You want to know what strain along [100] under uniaxial stress brings the uniaxial stress of WSnO5 (Pm) to 3.388 GPa, give or take 0.400 GPa. I find out with PBEsol in VASP 6.6.1. The available runs cover -2.4, -1.2, +1.2 and +2.4 %, with nothing in between.

The first run, at -1.2 %, gives -2.128 GPa.

So far the value comes out too low. I choose +2.4 % next because more stretching needs more tensile stress, and it gives 3.166 GPa.

That result is close enough to 3.388 GPa, and the search ends after two runs.